Which of 14 crystals of space group P-4m2 that contain oxygen has a minimum direct gap of 3.1 eV, within 0.2 eV? The minimum direct gap is calculated with r2SCAN in VASP, one candidate at a time.

Known from earlier calculations, the mean nearest-neighbour distance of each candidate is given in the following table.

| candidate | mean nearest-neighbour distance (Å) |
|---|---|
| ZrSiO4 | 1.8692 |
| ScTaO4 | 2.0172 |
| MgZnO2 | 1.9673 |
| HfPbO4 | 2.0827 |
| TaAsO4 | 2.0175 |
| Zn3CdO4 | 2.0074 |
| Cs2K3CuTeO2 | 2.5930 |
| ZrGe3O8 | 1.8664 |
| Zr2Hf4SiGeO16 | 1.8622 |
| NbBiO4 | 2.1399 |
| HfTi3O8 | 1.9350 |
| Si3GeO8 | 1.6118 |
| Cs2K3NaTeO2 | 2.7170 |
| KLiH2O2 | 1.4765 |

To pick the next candidate, we use a trend seen in earlier results for crystals of space group P-4m2 that contain oxygen: a larger mean nearest-neighbour distance mostly comes with a smaller minimum direct gap.

Starting with KLiH2O2, the result is 4.1 eV.

That is too high, so the next candidate should have a larger mean nearest-neighbour distance: Si3GeO8, with 1.6118 Å. It gives 5.5 eV.

The result for Si3GeO8 moved away from the target, against the rule of thumb, so mean nearest-neighbour distance is not all that counts. The search goes on. With the value above the target, NbBiO4 is chosen for its larger mean nearest-neighbour distance of 2.1399 Å. It yields 0.9 eV.

Next, a linear estimate from the last two results gives a mean nearest-neighbour distance of about 1.8873 Å, so ZrSiO4 (1.8692 Å) is calculated. It gives 3.2 eV.

The search among the candidates therefore ends with this crystal, whose result lies within the tolerance.